**Locating the biaxial strain in the (001) plane at which TaNbP2 (Pc) reaches a set in-plane stress**

We search for the biaxial strain in the (001) plane that brings the in-plane stress of TaNbP2 (Pc) to 4.63 GPa, allowing 0.60 GPa, using PBEsol in GPAW. The available runs cover -1.5, -0.75, +0.75 and +1.5 % and no other settings.

At −1.5 %, the first result is −6.19 GPa.

Setting −0.75 % is tried next and gives −3.21 GPa. The choice follows from the last result being too low, since more stretching needs more tensile stress.

A straight line through the last two runs reaches the target at about +1.22 %. The nearest available setting is +1.5 %, which gives 6.15 GPa.

The results at −0.75 % and +1.5 % bracket the target. A run at +0.75 %, between the two, yields 3.13 GPa.

No setting meets the tolerance. The target of 4.63 GPa lies between the results for +0.75 % and +1.5 %, which are neighbouring settings, but neither is close enough. The nearer one is +0.75 %, with 3.13 GPa. A straight line between the two results reaches the target at about +1.12 %.